## Which of the crystals of four elements has the wanted bulk modulus

We look for a bulk modulus of 71 GPa, within 5 GPa, among 12 crystals of four elements. Each candidate gets its own PBEsol calculation in VASP. We start from earlier calculations of the volume per atom. The table gives it for every candidate.

| candidate | structure | volume per atom (Å³) |
|---|---|---|
| LiIn3Sb2Te2 | P-4m2 | 33.456 |
| Al3GaSbAs3 | Amm2 | 24.435 |
| Ga6Sb3AsP2 | Pm | 24.589 |
| ZrHfGe2O8 | Cm | 12.642 |
| CaMgSn2O6 | R3 | 12.279 |
| HfCdAs2O8 | I-4m2 | 12.166 |
| ScAg2BiS4 | P2/m | 19.966 |
| RbSr2AsI2 | P-6m2 | 38.162 |
| Ba2TiPbO6 | Amm2 | 14.522 |
| Cs2CdS2O6 | R-3m | 17.405 |
| Ba2AuClO2 | R-3m | 25.151 |
| MgZnAl4Se8 | F-43m | 21.549 |

We rely on a trend seen in crystals of four elements. There, the bulk modulus is mostly lower when the volume per atom is larger. The trend applies only to crystals of four elements.

Ba2TiPbO6 is calculated first and gives 112 GPa. This is too high. The next candidate should have a larger volume per atom. MgZnAl4Se8, at 21.549 Å³, gives 71 GPa. This crystal meets the target. No further candidates are needed.